**Selection from crystals of space group R3c for a given band gap**

Goal: among 9 crystals of space group R3c, one with a band gap of 1.26 eV, within 0.09 eV. Candidates run one by one with WC in GPAW 26.7.0. Mean nearest-neighbour distance for each candidate, from earlier calculations:

| candidate | mean nearest-neighbour distance (Å) |
|---|---|
| NaNbO3 | 1.986 |
| AlInS3 | 2.421 |
| ScAlO3 | 1.916 |
| HfZnO3 | 2.002 |
| ScGaO3 | 1.984 |
| NaTaO3 | 2.051 |
| AlGaO3 | 1.894 |
| SiPbS3 | 2.220 |
| ZnGeO3 | 1.905 |

Among crystals of space group R3c, a larger mean nearest-neighbour distance has mostly gone with a smaller band gap in earlier results. The choice follows this.

First candidate: NaNbO3, band gap 2.84 eV.

The result is too high, so NaTaO3 follows, its mean nearest-neighbour distance larger at 2.051 Å. Result 2.69 eV.

To bring the result down, SiPbS3 was tried, having a larger mean nearest-neighbour distance of 2.220 Å. It gives 1.32 eV.

That meets the target. The search ends with this crystal after three runs.